Screening films that contain selenium by electron affinity

11 films that contain selenium are candidates. Target electron affinity: 3.59 eV, within 0.03 eV. Each is calculated in turn with PBE in GPAW 26.7.0. From earlier calculations, the candidates have the following band gaps.

\begin{tabular}{lrrr}
\hline
candidate & crystal structure & film & band gap (eV) \\
\hline
Ga4Se5S(010) & – & 12 Å, S at the surface & 1.30 \\
Cd3Se2S(110) & Cmc2\_1 & 8.5 Å & 1.60 \\
Zn2CdSeS2(100) & Imm2 & 6.0 Å & 1.86 \\
ZnBeSe2(11-20) & P3m1 & 5.8 Å & 2.41 \\
Mg3Cd3Te2SeS3(10-10) & P31m & 6.5 Å & 2.12 \\
Li3PSe2S2(100) & P-42\_1m & 12.3 Å & 1.95 \\
Zn2SeS(11-20) & – & 8 Å, S at the surface & 2.15 \\
Zr3Se2O4(100) & – & 7 Å, Se at the surface & 0.24 \\
Zn3TeSeS(11-20) & P3m1 & 8.2 Å & 1.83 \\
GePbSe2(110) & P4/mmm & 9.0 Å & 0.51 \\
CdSe(110) & – & 9 Å, Se at the surface & 1.35 \\
\hline
\end{tabular}

Among films that contain selenium, a larger band gap has mostly gone with a smaller electron affinity in earlier results. The choice follows this.

Start with Cd3Se2S(110). Its electron affinity is 4.33 eV.

To bring the result down, ZnBeSe2(11-20) was tried, having a larger band gap of 2.41 eV. It gives 3.59 eV.

This crystal meets the target of 3.59 eV within tolerance. Search ends.